Here the thickness of a film with (0001) faces is varied until the calculated electron affinity of TiZnO3 (R-3) lies within 0.005 eV of 3.223 eV. All runs use PBEsol in Quantum ESPRESSO. The available settings are 4.6, 9.2, 13.8 and 18.4 Å, and runs at any other setting are not possible.

The initial run is made at 9.2 Å and returns 3.317 eV. The value lies above the target. Since one run alone does not reveal the direction, a second run is made at 13.8 Å, which gives 3.319 eV. Since the last change moved the value away from the target, the setting is taken to the other side, to 4.6 Å. The result there is 3.226 eV. Since the result falls inside the tolerance, the search is complete after three runs.